The aim is a mean nearest-neighbour distance of 1.92 Å for MgF2 (rutile), within 0.01 Å. The biaxial strain in the (001) plane required is searched for with PBEsol in VASP. No settings other than -3.6, -2.4, -1.2 and 0 % were considered in the runs.

At 0 %, the first run yields 1.98 Å.
The result is too high, and stretching a crystal usually moves its atoms apart. The next setting is therefore −2.4 %, for which 1.94 Å is obtained.
The target is estimated at about −3.6 % by a straight line through the last two points. A run at −3.6 %, the nearest available setting, gives 1.92 Å.
With this, the tolerance is satisfied. In total, three runs were made.